# Mg2C (antifluorite): setting the band gap by thickness of a film with (111) faces

The question is which thickness of a film with (111) faces brings the band gap of Mg2C (antifluorite) to 0.613 eV, within 0.010 eV. Calculations with PBEsol in the unnamed code answer it. Runs are possible only at 9.4, 12.5, 15.7 and 18.8 Å.

At 12.5 Å, the first result is 0.737 eV. Too high. A probe at 15.7 Å is needed to find the direction. It yields 0.815 eV. The last step went the wrong way. The next run is at 9.4 Å, on the other side. It gives 0.611 eV. The result lies within the tolerance. No further runs are needed.